This search asks which of 11 crystals that contain cadmium reaches a minimum direct gap of 1.03 eV, with a tolerance of 0.09 eV. The calculations use HSE06@PBE in GPAW and treat the candidates one by one. The structures used here were not relaxed with the same method but had been relaxed beforehand with r2SCAN.

Before calculating anything, we collect the known mean atomic mass of every candidate in a table.

| candidate | structure | mean atomic mass (u) |
|---|---|---|
| MgCdTe2 | P3m1 | 98 |
| MgCdO2 | R-3m | 42 |
| Cd2TeS | Cm | 96 |
| MgZnCdO3 | Cmc2_1 | 42 |
| Cd4Te3S | Cm | 108 |
| MgCd5SeS5 | Cm | 69 |
| Cd4SiGeO8 | P2/m | 48 |
| Zn2Cd3HgSe6 | Cm | 95 |
| Zn2Cd3HgS6 | Cm | 72 |
| Cd5HgS6 | P3m1 | 80 |
| Sr2CdWO6 | Imm2 | 57 |

Earlier work on crystals that contain cadmium shows a trend that helps here, since a higher mean atomic mass tends to come with a smaller minimum direct gap. Following this trend, we can pick the next candidate more sensibly. To get started, we calculate Zn2Cd3HgSe6 and obtain 1.17 eV. The result is too high. Following our rule, we turn to MgCdTe2, which has a higher mean atomic mass of 98 u, and obtain 2.04 eV. With MgCdTe2, the value went the wrong way, so the mean atomic mass cannot be the only thing that counts. The search goes on. To bring the value down toward the target, we pick a crystal with a higher mean atomic mass, namely Cd4Te3S with 108 u. It yields 1.05 eV. Since this result falls within the tolerance, we have found the crystal that matches 1.03 eV, after three runs.